Among 9 crystals that contain tantalum, a crystal with a volume per atom of 14.67 Å³ within 0.30 Å³ is sought. The candidates are calculated one after another with LDA in SIESTA.

The following table gives the mean atomic mass of every candidate, which is known in advance.

```
candidate           mean atomic mass (u)
TaRu (CsCl type)                  141.01
Ta3Ru3P2 (Pm)                     113.50
TaNb3Bi2As2 (Pmm2)                128.43
Ti3TaSi4 (Pmmm)                    54.61
HfTa2W2C5 (C2/m)                   96.81
TaAs (P6_3/mmc)                   127.94
TaNbN2 (P-6)                       75.47
Ta2RuW (Heusler)                  161.70
Ta3WO8 (P2/m)                      71.22
```

Earlier results for crystals that contain tantalum show that those with a higher mean atomic mass mostly have a larger volume per atom. This trend was used to guide the choice of candidates. The first crystal examined is HfTa2W2C5, and its volume per atom is 10.69 Å³. To raise the result, a crystal with a higher mean atomic mass is selected: TaRu (141.01 u). Its calculation yields 15.16 Å³. From a straight line through the last two points, the target is expected near a mean atomic mass of 136.16 u. Among those remaining, TaNb3Bi2As2 (128.43 u) is nearest, and its calculation gives 19.64 Å³. The rule of thumb is not borne out by TaNb3Bi2As2, whose result lies further from the target. Factors other than the mean atomic mass are evidently involved, and further candidates are calculated. To lower the result, a crystal with a lower mean atomic mass is selected: Ta3Ru3P2 (113.50 u). Its calculation yields 14.66 Å³. This crystal is therefore the one that was sought, and the search was concluded after four runs.